How the mean nearest-neighbour distance of GaNi5P (P4/mmm) responds to biaxial strain in the (100) plane

The aim is to find the biaxial strain in the (100) plane at which the mean nearest-neighbour distance of GaNi5P (P4/mmm) reaches 2.283 Å, within 0.001 Å. Calculations with PBEsol in the unnamed code answer this. The set of possible settings was limited to -1.6, -0.8, 0, +0.8 and +1.6 %.

A first calculation at +0.8 % returns 2.297 Å. The result so far is too high. It is known that stretching a crystal usually moves its atoms apart. The next run therefore uses 0 %. It gives 2.294 Å. The target has not yet been reached in this direction. We go on to -0.8 %. The result is 2.283 Å. The result is within the tolerance. No further runs are needed.

For reference, every run from this screening is given below. The rows follow the order of execution.

```
strain (%)  mean nearest-neighbour distance (Å)
0.8                                       2.297
0                                         2.294
-0.8                                      2.283
```